At which biaxial strain in the (001) plane does the effective hole mass of Mg3Zn2Cd3O8 (Pmm2) come to 2.305 mₑ, within 0.060 mₑ? Calculations with PBE, run in SIESTA, are used to answer this. The crystal structures had been relaxed with a different method, r2SCAN, before these calculations. No settings other than -3, -1.5, 0, +1.5 and +3 % are available for runs.

At 0 %, the first result is 1.971 mₑ. The result falls short of the target. To learn the direction, a second run is made at +3 %. It gives 2.807 mₑ.

A straight line through the two latest results meets the target at about +1.2 %. The setting +1.5 % is taken as nearest and gives 2.286 mₑ. This result lies within the tolerance, so no further runs are needed. Total: three runs.